Goal: among 8 crystals of space group Cm that contain nitrogen, one with a band gap of 0.955 eV, within 0.050 eV. The band gap is calculated per candidate with PBE in VASP. Before the calculations, each structure was relaxed using PBEsol.

The mean atomic mass of every candidate is already known and is listed below.

```
candidate	mean atomic mass (u)
Sc3Ga2InN6	39
Sc2InBN4	34
In4SbAs2N	93
TaNb3As2N2	80
Sc2In2BN5	40
Y2ScInN4	49
B4PN3	15
SiGeN2O	29
```

The search is guided by earlier results for crystals of space group Cm that contain nitrogen: where the mean atomic mass is higher, the band gap is mostly smaller.

First we calculate TaNb3As2N2: the band gap is 0.000 eV.

The value is too low. Y2ScInN4, with a lower mean atomic mass of 49 u, comes next and gives 0.965 eV.

With this result the target of 0.955 eV is met, and the search among the crystals is complete.